This search asks which of 9 crystals of space group P-4m2 that contain phosphorus reaches a formation energy of -0.2463 eV/atom, within 0.0200 eV/atom. We use MACE-MPA-0+D3(BJ) in MACE and calculate one candidate at a time. Earlier calculations already give the volume per atom of each candidate, as listed in the following table.

| candidate | volume per atom (Å³) |
|---|---|
| In2AsP | 27.2 |
| Al2AsP | 21.4 |
| Al2Ga4Sb3P3 | 24.0 |
| Ga2SbP | 24.1 |
| GaIn3As2P2 | 25.7 |
| In2PN | 19.9 |
| In2SbP | 30.1 |
| Al2SbP | 24.0 |
| Al3BP2N2 | 12.7 |

Our choice was guided by earlier results for crystals of space group P-4m2 that contain phosphorus, which show that those with a larger volume per atom mostly also have a higher formation energy.

1. The calculation for Al2AsP, the first candidate, gives -0.5004 eV/atom.
2. The result is below the target. Following the rule of thumb, we turn to a larger volume per atom and try GaIn3As2P2 (25.7 Å³), which gives -0.2112 eV/atom.
3. The last two results define a straight line, which meets the target at a volume per atom of about 25.2 Å³. Of the remaining candidates, Ga2SbP with 24.1 Å³ is nearest to this, and it gives -0.2150 eV/atom.
4. This is too high, so we next take a crystal with a smaller volume per atom: Al2Ga4Sb3P3, whose volume per atom is 24.0 Å³. It gives -0.2341 eV/atom.

With this result the crystal meets the requirement, and the search stops.